MgZnO2 (R-3m): biaxial strain in the (0001) plane required for a target in-plane stress

For MgZnO2 (R-3m), the aim is an in-plane stress of −5.57 GPa, within 0.50 GPa, by adjusting the biaxial strain in the (0001) plane. Each run is calculated with PBE in VASP. Runs could be performed at -1.5, -0.75, +0.75 and +1.5 % and at no other settings.

At +1.5 %, the first run yields 4.83 GPa.

Since more stretching needs more tensile stress and the present value is too high, −0.75 % is the natural next setting. It yields −2.63 GPa.

Drawn through the last two runs, a straight line meets the target at about −1.64 %. The next run is at −1.5 %, the nearest setting, and gives −5.40 GPa.

This is close enough to the target, and three runs suffice.